## Control of the maximum zone-centre phonon frequency without LO shift of SiGe (zinc blende) by biaxial strain in the (001) plane

Calculations with Tersoff in LAMMPS were used to find the biaxial strain in the (001) plane at which SiGe (zinc blende) has a maximum zone-centre phonon frequency without LO shift of 457.86 cm⁻¹, within 1.00 cm⁻¹. Only the settings -2.25, -1.5, -0.75 and 0 % can be computed.

The starting point was −0.75 %, which gave 453.70 cm⁻¹.
The value was too low, but one run cannot show the direction. We therefore ran a second calculation at −1.5 % and obtained 460.60 cm⁻¹.
The search ends without a suitable setting. The neighbouring settings −1.5 % and −0.75 % bracket the target of 457.86 cm⁻¹. Both results lie outside the tolerance. The nearer result is 460.60 cm⁻¹, obtained at −1.5 %. Linear interpolation places the target at about −1.20 %.